The aim is to set the thickness of a film with (100) faces so that Cs2PdI6 (I4/mmm) reaches an electron affinity of 5.50 eV, to within 0.02 eV. Calculations with r2SCAN in VASP are used for this. Calculations can be run at 4.4, 8.9, 13.3 and 17.7 Å, and at no other setting.

The first run is at 13.3 Å. It gives 5.45 eV. The result lies below the target, and one run gives no direction. So we also run at 8.9 Å, which gives 5.06 eV. That took us further from the target. A run on the other side, at 17.7 Å, gives 5.49 eV. The result falls within the tolerance. No further runs are needed.